### Finding the biaxial strain in the (001) plane that gives Ge4TeSeS2 (Pm) a chosen band gap

For Ge4TeSeS2 (Pm), the band gap depends on the biaxial strain in the (001) plane. We look for the setting that gives 0.529 eV, within 0.050 eV, using rev-vdW-DF2 in VASP. Runs can only be made at -1, 0, +1 and +2 %.

At +1 %, the starting point, the value comes out as 0.741 eV. We are above the target so far. To learn which way to go, we calculate at −1 % as well, which gives 0.430 eV. Following the straight line through the last two runs leads to about −0.4 %. So the next run is at 0 %, which yields 0.656 eV. The settings −1 % and 0 % are neighbours, and the target of 0.529 eV lies between their results. Neither result is within the tolerance, though. The closest is −1 %, with 0.430 eV. A straight line between the two results reaches the target at about −0.6 %.

All runs mentioned above are shown in the table below. Their order follows the order of the work.

\begin{tabular}{lr}
\hline
strain (\%) & band gap (eV) \\
\hline
1 & 0.741 \\
-1 & 0.430 \\
0 & 0.656 \\
\hline
\end{tabular}